## Which strain along [001] under uniaxial stress gives YScInN3 (Imm2) the wanted mean nearest-neighbour distance

Question: which strain along [001] under uniaxial stress brings the mean nearest-neighbour distance of YScInN3 (Imm2) to 2.298 Å, within 0.001 Å? Method: PET-OMat-S in UPET. No setting other than -1.5, -0.75, 0, +0.75 and +1.5 % is open for a run.

The first run, at −0.75 %, gives 2.304 Å. A value that is too high calls for a change of setting. It is known that stretching a crystal usually moves its atoms apart. This points to −1.5 %. With −1.5 %, the value is 2.298 Å. This is within the tolerance of the target. The search ends.